At which strain along [100] under uniaxial stress does the band gap of ZrO2 (P2_1/c) reach 4.131 eV, within 0.005 eV? This is answered here by calculations with r2SCAN+D3(BJ)-ATM in the unnamed plane-wave code. The crystal structures were relaxed beforehand with r2SCAN, a different method from the one used for the values here. Keep in mind that runs exist only for -2.4, -1.2, 0, +1.2 and +2.4 %, so the answer must be one of these settings.

A first calculation at 0 % yields 4.150 eV.
The value is above the target. One run alone does not show the direction, so we try +1.2 % next and obtain 4.131 eV.
This is within the tolerance, so the search ends here.